# Determination of the biaxial strain in the (001) plane at which Cs2NaInCl6 (Fm-3m) attains a specified volume per atom

The task is to find the biaxial strain in the (001) plane at which Cs2NaInCl6 (Fm-3m) has a volume per atom of 28.2 Å³, to within 0.1 Å³. The answer is sought through PET-OMAD-S+D3(BJ) calculations in UPET. The settings open to calculation are restricted to -1.6, -0.8, 0, +0.8 and +1.6 %.

The initial run is made at 0 % and gives 27.5 Å³.
The value so far is too low. Since stretching a crystal usually gives it more volume, the next setting is +0.8 %, which gives 27.9 Å³.
A linear estimate from the last two results places the target near +1.40 %. The closest setting that can be used is +1.6 %, which yields 28.2 Å³.
That result lies within the tolerance, and the search is complete.